Using AM05 in SIESTA, we calculate the band gap of 13 crystals that contain oxygen one after the other until one reaches 1.5 eV within 0.1 eV. For each candidate, the formation energy is already known from previous calculations. The table collects these values.

| candidate | structure | formation energy (eV/atom) |
|---|---|---|
| La2O3 | R-3 | -3.35 |
| SrLi2Nb2O7 | I4/mmm | -2.73 |
| CaTiO3 | cubic perovskite | -3.30 |
| SrGaNO2 | P4/mmm | -1.19 |
| SrMnNO2 | P4/mmm | -1.64 |
| GaInO3 | R3c | -1.70 |
| LaCuSO | P4/nmm | -2.15 |
| SrNbO3 | R-3c | -2.94 |
| TaBiO4 | Cmmm | -2.08 |
| SnPbO3 | cubic perovskite | -1.28 |
| ZnAl4CdO8 | F-43m | -2.50 |
| Zn3CdO4 | P-43m | -1.40 |
| GeSnO4 | P-42_1m | -1.59 |

The choice of the next candidate follows a trend seen in earlier results for crystals that contain oxygen: a higher formation energy mostly comes with a smaller band gap. We begin with SrMnNO2, which gives 0.0 eV. This result is too low, so we turn to a crystal with a lower formation energy: ZnAl4CdO8, whose formation energy is -2.50 eV/atom. It gives 3.2 eV. The last two results, joined by a straight line, point to a formation energy of about -2.04 eV/atom. Of the candidates left, TaBiO4 (-2.08 eV/atom) comes closest, and its calculation returns 1.9 eV. Since the result exceeds the target, the next candidate has a higher formation energy. We take GaInO3 (-1.70 eV/atom) and find 1.5 eV. This is the crystal the search looks for, and the search ends after four runs.